Finding the biaxial strain in the (001) plane that gives La2AlFeO6 (C2/m) a chosen mean nearest-neighbour distance

The question is which biaxial strain in the (001) plane brings the mean nearest-neighbour distance of La2AlFeO6 (C2/m) to 2.0262 Å within 0.0010 Å. It is answered by runs with r2SCAN in VASP. The available settings are limited to 0, +1, +2 and +3 %.

The first run is at 0 % and gives 2.0135 Å. So far the value is too low. It is known that stretching a crystal usually moves its atoms apart. This points to +1 % as the next setting. The result is 2.0201 Å. The linear estimate from the last two runs is about +1.9 %. The next run uses the nearest available setting, +2 %, and gives 2.0262 Å. This meets the target of 2.0262 Å. The search took three runs.